Looking for the strain along [010] under uniaxial stress that gives SiSn (Cm) the wanted volume per atom

Task: tune the strain along [010] under uniaxial stress until SiSn (Cm) has a volume per atom of 26.79 Å³, within 0.01 Å³. All runs are GFN1-xTB in tblite 0.8.0. The available settings are limited to -0.75, 0, +0.75 and +1.5 %, and the answer must be sought among these.

Starting point 0 %, result 26.76 Å³. The value so far is too low. Since stretching a crystal usually gives it more volume, the next run uses +0.75 %, which gives 26.83 Å³. Between 0 % and +0.75 %, which sit next to each other among the available settings, the result passes through 26.79 Å³, but neither run lands within the tolerance. We keep 0 % as the closest, at 26.76 Å³. Drawing a straight line between the two gives about +0.32 % for the target.